### Finding a crystal with a set maximum zone-centre phonon frequency without LO shift among crystals of three elements

To find a maximum zone-centre phonon frequency without LO shift of 621 cm⁻¹, within 20 cm⁻¹, among 16 crystals of three elements, we calculate the maximum zone-centre phonon frequency without LO shift of single candidates in turn, with SevenNet-0 in SevenNet 0.13.0. The mean nearest-neighbour distance of each candidate is known from earlier calculations and is listed below.

```
candidate  structure  mean nearest-neighbour distance (Å)
ThNi2Ge2      P4/nmm                                 2.56
Cu3AuSn4        P2/m                                 2.66
Na5In3O4      I4/mmm                                 2.30
Ca2NbO4       I4/mmm                                 2.08
Mn2ZnNi       P4/mmm                                 2.55
Cu5Au3Sb8      P-3m1                                 2.70
TaCdSe2        P-6m2                                 2.69
HfRhSi         P-62m                                 2.58
ThRu2Ge2      I4/mmm                                 2.63
WMo7N8            Cm                                 2.14
NbAlCo2       P4/mmm                                 2.58
AlPtMo6        P-4m2                                 2.57
In7Ni4Sb         R3m                                 2.66
Ga5Co2Ru3       R-3m                                 2.52
HgZnTe2         P3m1                                 2.73
Pd2SiGe       Pmn2_1                                 2.49
```

Earlier results for crystals of three elements show that those with a larger mean nearest-neighbour distance mostly have a lower maximum zone-centre phonon frequency without LO shift. We use this to guide the choice.

First we calculate HgZnTe2 and find 143 cm⁻¹.

We fall short of the target, so the next candidate is Ca2NbO4, with a smaller mean nearest-neighbour distance of 2.08 Å. Its result is 627 cm⁻¹.

The search is finished, since this crystal comes close enough to 621 cm⁻¹. It took two runs.